Transverse strain of La2Ga4NiPd (Amm2) as a function of strain along [010] under uniaxial stress

The task is to find the strain along [010] under uniaxial stress at which the transverse strain of La2Ga4NiPd (Amm2) reaches 0.151 %, within 0.030 %. PET-OMat-S calculations in UPET 0.3.1 provide the answer. The available runs cover -1, -0.5, +0.5 and +1 % and no settings in between.

The search begins at +1 %, which gives −0.323 %. The current result is too low, and a crystal that is stretched in one direction usually shrinks across it. The search therefore tries −0.5 % next and obtains 0.140 %. The result lies within the tolerance, which ends the search after two runs.